This example shows how to search for the pressure that brings the mean nearest-neighbour distance of Sb (Pm-3m) to 2.9852 Å, within 0.0050 Å. Each run is a PBEsol calculation in VASP 6.6.1. You cannot pick any setting you like, though. A run can be carried out at 0, 2, 4, 6 and 8 GPa only.

A first run at 2 GPa returns 3.0319 Å. So far the value is too high. Since pressure usually brings the atoms closer together, the next setting to try is 6 GPa, which gives 2.9817 Å. That falls within the tolerance, and the search is complete.